Using GPAW with PBE, candidates from 8 sheets that contain chlorine are calculated one by one until the in-plane Young's modulus matches 27 N/m within 1 N/m.

Before starting, look at the mean nearest-neighbour distance of the candidates, which earlier calculations provide:

| candidate | mean nearest-neighbour distance (Å) |
|---|---|
| TiCl2 | 2.483 |
| PbCl2 | 2.938 |
| FeCl2 | 2.472 |
| MnZnPCl | 2.379 |
| ZnCuPCl | 2.310 |
| CdSnCl6 | 2.503 |
| ZnCdCl4 | 2.525 |
| InCl | 2.852 |

In earlier results for sheets that contain chlorine, crystals with a larger mean nearest-neighbour distance mostly show a lower in-plane Young's modulus. That is the rule used here to select candidates.

The first candidate is TiCl2, with an in-plane Young's modulus of 53 N/m.

Too high. A larger mean nearest-neighbour distance is needed, so PbCl2 (2.938 Å) is next, giving 16 N/m.

A straight line through the last two results puts the target at a mean nearest-neighbour distance of about 2.803 Å. Among the candidates left, InCl comes nearest (2.852 Å), and it gives 11 N/m.

Contrary to the rule of thumb, the result for InCl lies further from the target, which shows that mean nearest-neighbour distance is not all that matters. We carry on. With the value below the target, ZnCdCl4 is chosen for its smaller mean nearest-neighbour distance of 2.525 Å. It yields 27 N/m.

Here the search ends, since this is the crystal we wanted.